# Strain along [010] under uniaxial stress and the effective electron mass of ThTi2O6 (C2/c)

This section determines the strain along [010] under uniaxial stress at which ThTi2O6 (C2/c) has an effective electron mass of 3.112 mₑ, within 0.010 mₑ, using r2SCAN+rVV10 in VASP 6.6.1. Before these calculations, all structures had been relaxed with r2SCAN. Only the following settings are available for the runs: -1, -0.5, 0, +0.5 and +1 %.

With the first setting, 0 %, the value is 2.980 mₑ. One run leaves the direction open, and the value is too low. The second run, at -1 %, gives 2.861 mₑ.

Drawing a straight line through the last two results puts the target near +1.11 %, so the next run is at +1 %. It gives 3.111 mₑ. The target of 3.112 mₑ is met within the tolerance, and no further runs are needed.

For reference, the complete set of runs is tabulated here in chronological order.

| strain (%) | electron mass (mₑ) |
|---|---|
| 0 | 2.980 |
| -1 | 2.861 |
| 1 | 3.111 |